The task is to find, among 12 crystals that contain selenium, one with a density of 2.731 g/cm³, within 0.100 g/cm³. Candidates are calculated one by one with PBEsol+D3 in SIESTA. The mean atomic mass of each candidate is already known:

\begin{tabular}{lr}
\hline
candidate & mean atomic mass (u) \\
\hline
Cd5HgSeS5 (P31m) & 83 \\
Mg3Cd4Te6Se (Cm) & 98 \\
InCuSe2 (I-42d) & 84 \\
MgZnSe2 (R3m) & 62 \\
InSbTeSe2 (R3m) & 104 \\
Cu2HgSiSe2S2 (Fmm2) & 72 \\
Ga2In2Se3S (P3m1) & 80 \\
MgCdSe2 (P3m1) & 74 \\
AlTlSe2 (I4/mcm) & 97 \\
Mg2SeS (P3m1) & 40 \\
Mg3CdSe4 (Amm2) & 63 \\
ZnAl2Se4 (I-4) & 62 \\
\hline
\end{tabular}

For crystals that contain selenium, a higher mean atomic mass mostly goes with a higher density. We use this to pick the next candidate.

1. First candidate: AlTlSe2, giving 6.447 g/cm³.
2. Since the result is too high, the next candidate has a lower mean atomic mass. This is Mg2SeS, with 40 u. Its result: 2.732 g/cm³.

The tolerance is met, so this is the crystal we wanted.